## Crystals of space group Fm-3m selected by their formation energy

Among 14 crystals of space group Fm-3m, we search for one whose formation energy equals −1.8516 eV/atom to within 0.1000 eV/atom. Each candidate is calculated in turn with PBE in CP2K.

For every candidate, the mean atomic mass is known in advance and is given in the following table.

\begin{tabular}{lr}
\hline
candidate & mean atomic mass (u) \\
\hline
Sr2HfTiO6 & 49.8 \\
BaSrTi2O6 & 41.7 \\
Rb2KScH6 & 26.1 \\
Zr3Sn & 98.1 \\
Ba2NiWO6 & 61.3 \\
LuNbPb2O6 & 77.8 \\
BaSrTa2O6 & 68.3 \\
KNa2AlF6 & 22.6 \\
HfTiPb2O6 & 73.7 \\
CaNb2O6 & 35.8 \\
ZrSnPb2O6 & 72.0 \\
K2WBr6 & 82.4 \\
Li2GaInI6 & 96.0 \\
Ba2ZrSnO6 & 58.1 \\
\hline
\end{tabular}

Among crystals of space group Fm-3m, a higher mean atomic mass has mostly gone together with a higher formation energy in earlier results, and the search makes use of this. A first calculation on Ba2NiWO6 yields −2.3523 eV/atom. Being below the target, this result leads us to ZrSnPb2O6, which has a higher mean atomic mass of 72.0 u. The calculation returns −1.8738 eV/atom. This crystal is therefore the one being looked for, and the search stops.